Tuning the lattice parameter a of Al4GaP5 (Imm2) by pressure

The question is at which pressure the lattice parameter a of Al4GaP5 (Imm2) reaches 3.849 Å, within 0.001 Å. Calculations with PET-OMAD-S in UPET answer it. Each run must use one of the settings 0, 0.5, 1 and 1.5 GPa.

A first calculation at 0 GPa yields 3.864 Å.

It is known that pressure usually shortens the lattice parameters. The value reached so far is too high. The next run therefore uses 0.5 GPa. Its result is 3.856 Å.

A straight line through the last two runs reaches the target at about 0.94 GPa. The nearest available setting is 1 GPa. It gives 3.849 Å.

The result matches the target of 3.849 Å within the tolerance. The search stops after three runs.